This search goes through 13 crystals of space group P3m1 one at a time, calculating the maximum zone-centre phonon frequency without LO shift with LDA in VASP 6.6.1, until one reaches 308.19 cm⁻¹ within 20.00 cm⁻¹.

The table below gives the mean nearest-neighbour distance of every candidate, taken from earlier calculations.

```
candidate  mean nearest-neighbour distance (Å)
Cd3SeS2                                   2.52
LaLuO3                                    2.24
AlGa2N3                                   1.91
Ga3SbAsP                                  2.41
Cd2TeS                                    2.57
B6Sb5N                                    2.09
MgZn2Se3                                  2.43
CaZnSeS                                   2.45
HfMoCN                                    2.17
YAlO3                                     1.96
B3SbAsP                                   2.02
LiBTe2                                    2.30
Hg2SeS                                    2.57
```

Previous results suggest that, for crystals of space group P3m1, the maximum zone-centre phonon frequency without LO shift is mostly lower where the mean nearest-neighbour distance is larger. Candidates are picked with this in mind. The calculation for HfMoCN, the first candidate, gives 735.48 cm⁻¹. As the result is above the target, the next candidate should have a larger mean nearest-neighbour distance. Cd2TeS, at 2.57 Å, comes out at 269.61 cm⁻¹. Linear estimate from the last two results: a mean nearest-neighbour distance of about 2.54 Å. The closest remaining candidate is Cd3SeS2, at 2.52 Å, which gives 301.05 cm⁻¹. This is the crystal we were looking for, so the search stops here.